For HfTi2WSi4 (Pm), the biaxial strain in the (010) plane required to bring the volume per atom to 15.613 Å³, within 0.020 Å³, was established by a series of SevenNet-l3i5 calculations with SevenNet 0.13.0. The search is limited to the values 0, +1, +2 and +3 %, at which calculations can be performed.

At 0 %, a value of 15.299 Å³ was obtained. The value obtained so far was too low. Since stretching a crystal usually gives it more volume, the search moved to +2 %, which gave 15.508 Å³.

A straight line through the last two runs reaches the target at about +3.0 %. The nearest available setting, +3 %, gave 15.609 Å³. The deviation from the target of 15.613 Å³ is smaller than the tolerance, and the search was stopped at this point.